We asked at which pressure the minimum direct gap of TaVO5 (P2/m) reaches 1.313 eV, to within 0.005 eV, and answered this with r2SCAN calculations in GPAW. Only the settings 0, 2.5, 5 and 10 GPa are accessible in these calculations.

The first run, at 2.5 GPa, gives 1.300 eV. This falls short of the target. A second run, at 0 GPa, is needed to see which way the value moves, and it gives 1.312 eV. This is within the tolerance, so the search is complete.